Choosing the strain along [0001] under uniaxial stress for a set density in NiTeSe (P3m1)

The question is which strain along [0001] under uniaxial stress brings the density of NiTeSe (P3m1) to 7.145 g/cm³ within 0.007 g/cm³. It is answered by runs with PET-OMat-S in UPET. The available settings are limited to -1, 0, +1 and +2 %.

The search starts at 0 %. The result is 7.193 g/cm³. So far the value is too high. It is known that stretching a crystal usually lowers its density. This points to +2 % as the next setting. The result is 7.100 g/cm³. Joined by a straight line, the last two runs reach the target at about +1.0 %. So the next run is at +1 %, the nearest setting available. It gives 7.147 g/cm³. This is within the tolerance. The search ends.